The question is this. Which of 12 crystals of space group P3m1 has a bulk modulus of 63 GPa, within 1 GPa? The bulk modulus is calculated for one candidate at a time, with GFN1-xTB in tblite 0.8.0.

Earlier calculations give the mean nearest-neighbour distance for every candidate. The following table lists them.

```
candidate,mean nearest-neighbour distance (Å)
AlB5As2P4,1.9662
In3AsP2,2.5866
Al3In3AsP5,2.4593
AlIn2P3,2.4867
AlGa2P3,2.4203
WMoSe2S2,2.4825
Si4GeSn,2.4445
ZrW3Se5S3,2.5013
AlIn3P3N,2.3874
Ga6SbAs2P3,2.4687
Si2Sn,2.4895
Al3Ga3SbAs5,2.4545
```

For crystals of space group P3m1, earlier results indicate that the mean nearest-neighbour distance and the bulk modulus tend to move in opposite directions. This informs which candidate to try.

We begin with WMoSe2S2. The result is 56 GPa. The result lies below the target. We therefore turn to a crystal with a smaller mean nearest-neighbour distance: AlGa2P3, at 2.4203 Å. Its value is 69 GPa. On a linear estimate, the target corresponds to a mean nearest-neighbour distance of about 2.4490 Å. The nearest remaining candidate is Si4GeSn, with a mean nearest-neighbour distance of 2.4445 Å. It yields 72 GPa. This result for Si4GeSn runs against the rule of thumb. Other factors besides the mean nearest-neighbour distance play a part. The search proceeds. Since the value is too high, the next choice is Ga6SbAs2P3, with a larger mean nearest-neighbour distance of 2.4687 Å. The calculation returns 63 GPa. The calculation for Ga6SbAs2P3 gives 63 GPa, which meets the target of 63 GPa. This required four runs.